### Selecting a crystal from yttrium-doped crystals by its change in volume per atom

In this protocol the change in volume per atom of 15 yttrium-doped crystals is calculated one crystal after the other with MACE-MPA-0 in MACE until one of them reaches 3.998 % within 0.200 %.

For each candidate, the distance to the site's neighbours is already known from previous calculations, as the table shows.

```
candidate	crystal structure	defect	mean distance to neighbours (Å)
TiVSi2	Cmmm	Y-doped, cell of 32 atoms	3.0481
HfNF	half-Heusler	Y-doped, cell of 48 atoms	2.3426
BaSrCa2Sn2	Pmn2_1	Y-doped, cell of 24 atoms	3.1592
Hf2SiSnO8	I-4m2	Y-doped, cell of 24 atoms	2.1958
BaH2	Pnma	Y-doped, cell of 24 atoms	2.3437
InN	wurtzite	Y-doped, cell of 48 atoms	2.2566
ThGa2	P6/mmm	Y-doped, cell of 24 atoms	3.2395
CaCuO2	P4/mmm	Y-doped, cell of 32 atoms	2.4385
Hf2Si3C5	P3m1	Y-doped, cell of 40 atoms	2.3094
HfSnO4	Cmmm	Y-doped, cell of 24 atoms	2.2462
CaLa2S4	I-42d	Y-doped, cell of 28 atoms	2.9412
ZrHf3O8	Pmm2	Y-doped, cell of 24 atoms	2.2679
Zr2HfTiO8	I-42m	Y-doped, cell of 24 atoms	2.2876
Zr3HfO8	Amm2	Y-doped, cell of 24 atoms	2.2845
MgSc2S4	spinel	Y-doped, cell of 28 atoms	2.7192
```

Since earlier results for yttrium-doped crystals show a smaller change in volume per atom mostly accompanying a larger distance to the site's neighbours, this relation serves as a guide in the search.

For Y-doped InN, with which the search opens, the result is 0.618 %. Because the last result is too low, we move to Y-doped Hf2SiSnO8, whose distance to the site's neighbours of 2.1958 Å is smaller. The calculation yields 4.048 %. The crystal therefore matches the target within the tolerance and is the one the search was looking for.